**Searching crystals that contain tungsten for a crystal with the wanted elastic constant C44**

The task is to find, among 12 crystals that contain tungsten, one whose elastic constant C44 is 85 GPa, within 4 GPa. I calculate candidates one by one with PET-OMat-S in UPET 0.3.1.

We already have the formation energy for every candidate from earlier calculations. They are:

```
candidate           formation energy (eV/atom)
TaNbW2Mo4 (R-3m)                       −0.1143
TaNbWSi6 (I4mm)                        −0.3865
HfWMo2N2 (P4mm)                        −0.6255
Hf2W2C3 (R-3m)                         −0.2320
WMo2N3 (P6_3/mmc)                      −0.4186
Nb2W3Mo3 (R-3m)                        −0.0563
HfAlWC (P-6m2)                         −0.4166
W5Ge3 (P6_3/mcm)                        0.3279
Ta2Nb3WC3N3 (P31m)                     −0.6973
Zr3W2N5 (P-6m2)                        −1.0422
NbCo6W (P4/mmm)                        −0.1082
TaW7 (P-4m2)                            0.0841
```

I let earlier results for crystals that contain tungsten guide the choice. In those, the elastic constant C44 is mostly lower where the formation energy is higher.

My first calculation is for TaNbW2Mo4 and gives 115 GPa. Since the result lies above the target, I pick TaW7, whose formation energy is higher at 0.0841 eV/atom. It gives 87 GPa. It falls within the tolerance, so this crystal is the one, found after two runs.